A crystal is sought among 13 crystals that contain tin whose mean nearest-neighbour distance lies within 0.02 Å of 2.56 Å. The candidates are calculated in turn with N12, run in VASP. The mean atomic mass of each candidate is known beforehand. The values are:

```
candidate    structure  mean atomic mass (u)
CdCu2SnTe4       I-42m                   109
CdAg2SnTe3S         Cc                   108
InNi3Sn2        P6/mmm                    88
Ni3CuSn2        P6/mmm                    80
ZnSnSb2          I-42d                   107
SnSb              Pmna                   120
Ni3Sn2Sb        P6/mmm                    89
SrSnO3          I4/mcm                    51
Ni3AuSn2        P6/mmm                   102
Zn2Sn2As3P          C2                    78
Zr2GeSnO8          I-4                    42
ZnSnSbP             Cc                    84
Ag2HgSnTe3S         Cc                   119
```

Earlier results for crystals that contain tin show that those with a higher mean atomic mass mostly have a larger mean nearest-neighbour distance. This guides the choice of candidates.

The first candidate is CdCu2SnTe4. Its mean nearest-neighbour distance comes out as 2.63 Å. The result is above the target. The next candidate should have a lower mean atomic mass, and Ni3AuSn2 (mean atomic mass 102 u) gives 2.58 Å. This matches the target of 2.56 Å within the tolerance. The crystal sought has been found.